Finding the strain along [110] under uniaxial stress that gives CoSi2 (fluorite) a specified volume per atom

This problem asks for the strain along [110] under uniaxial stress that brings the volume per atom of CoSi2 (fluorite) to 12.52 Å³, within 0.01 Å³. Each run is a PET-MAD-S 1.6 calculation in UPET. The settings for which runs can be made are limited to -1, 0, +1 and +2 %. Values between or beyond these cannot be calculated.

At 0 %, the first calculation yields 12.47 Å³. The result so far is too low, and since stretching a crystal usually gives it more volume, the setting +1 % is the appropriate next step. It gives 12.52 Å³. This is within the tolerance, and the search ends here.